The question is which of 11 crystals with the spinel structure that contain oxygen has a refractive index of 2.33, within 0.02. Candidates were calculated one after another with PBE using VASP 6.6.1.

Earlier calculations have provided the minimum direct gap for each candidate. These values are given below.

```
candidate	minimum direct gap (eV)
Sc2ZnO4	3.0
Mg2ZrO4	4.7
Na2MoO4	4.4
Sc2CdO4	2.7
MgIn2O4	1.8
Mg2TiO4	4.4
CdAl2O4	2.7
Mg2SnO4	1.9
Mg2SiO4	4.8
ZnAl2O4	3.8
CaBi2O4	1.8
```

The selection was guided by earlier results for crystals with the spinel structure that contain oxygen, in which a larger minimum direct gap is mostly accompanied by a lower refractive index.

First, Na2MoO4 was calculated, yielding a refractive index of 1.69. This result is too low, so a candidate with a smaller minimum direct gap was taken next: CaBi2O4, with a minimum direct gap of 1.8 eV. It gave 2.34. The result matches the target of 2.33, and the search among the crystals was ended.